For Hf3Sn3N8 (R-3m), we look for the biaxial strain in the (11-20) plane at which the density equals 8.820 g/cm³ within 0.020 g/cm³. Each run uses PBEsol in VASP. The setting must come from the list -2, -1, 0, +1 and +2 %, as these are the only values at which a run is possible.

A first calculation at -1 % returns 9.186 g/cm³. So far the value is too high. Given that stretching a crystal usually lowers its density, the search turns to 0 %, where the calculation yields 9.066 g/cm³. A straight line through the two latest runs meets the target near +2.1 %. The closest setting on offer is +2 %. It returns 8.824 g/cm³. This meets the target 8.820 g/cm³ within the tolerance and ends the search after three runs.